## A search over crystals of space group R3m that contain nitrogen for a given mean nearest-neighbour distance

We search 12 crystals of space group R3m that contain nitrogen for one whose mean nearest-neighbour distance equals 1.6335 Å within 0.0300 Å. Each candidate requires a calculation with r2SCAN+rVV10, carried out in the unnamed code. For all candidates, the mean atomic mass is known in advance:

```
candidate     mean atomic mass (u)
TiTaCN                       63.71
BN                           12.41
In2B3As2N3                   45.39
K2HN                         23.30
Li2HN                         7.22
Sc3AlGaN5                    30.16
Lu3GaInN5                    77.95
Nb4WCN4                      62.35
Cu2HN                        35.53
BaSrCa2N2Cl2                 50.50
MgSiN2                       20.10
YSc3AlN5                     32.08
```

Earlier results for crystals of space group R3m that contain nitrogen show that those with a higher mean atomic mass mostly have a larger mean nearest-neighbour distance. This guides the choice of the next candidate.

The first candidate is BN, and its mean nearest-neighbour distance comes out as 1.4435 Å. This is too low, so a crystal with a higher mean atomic mass is chosen next: K2HN, with a mean atomic mass of 23.30 u. It gives 1.7820 Å. According to a straight line through the last two points, the target lies at a mean atomic mass of about 18.52 u. The remaining candidate closest to this is MgSiN2 (20.10 u), giving 1.7772 Å. The rule guiding the search and the values computed so far both point to a mean atomic mass from 12.41 u to 20.10 u. Every candidate not yet tried lies outside this interval. The search therefore ends after three runs, with MgSiN2 closest at 1.7772 Å.